Finding the biaxial strain in the (010) plane at which the minimum direct gap of SnSiO4 (Cmmm) is 1.50 eV, within 0.04 eV, took several LDA (VWN) calculations in FLEUR, which I describe below. For the structures, I took the ones previously relaxed with PBEsol. Runs are possible only at -1.2, 0, +1.2 and +2.4 %, so that is the set of settings to choose from.

I started at 0 % and got 2.10 eV. It was too high, and without a second point I had no idea which way to go, so I ran +2.4 % as well, giving 1.52 eV. Since this lies within the tolerance, the search was complete after two runs.